This search asks at which biaxial strain in the (11-20) plane SiGe4Sn3 (P3m1) reaches a mean nearest-neighbour distance of 2.562 Å, within 0.001 Å. The unnamed code with PBE supplies the values. Only the settings -1.5, -1, -0.5 and 0 % are available for a run, and the search stays within them.

We start at 0 % and obtain 2.573 Å. At this point the value is too high. The next run uses -1 %, because stretching a crystal usually moves its atoms apart, and it gives 2.562 Å. This lies within the tolerance, so the search stops after two runs.